**Lattice parameter a of Mg (hcp) as a function of pressure**

Using Quantum ESPRESSO with PBE, we search for the pressure that brings the lattice parameter a of Mg (hcp) to 3.1605 Å within 0.0020 Å. The accessible settings are restricted to 0, 0.5, 1 and 1.5 GPa.

We begin at 0 GPa and obtain 3.2022 Å. Because pressure usually shortens the lattice parameters, a value that is too high points to 1 GPa. It gives 3.1733 Å.

Linear estimation puts the target at about 1.44 GPa. The nearest setting available is 1.5 GPa, giving 3.1599 Å. This is within tolerance of the target, and no further runs are needed.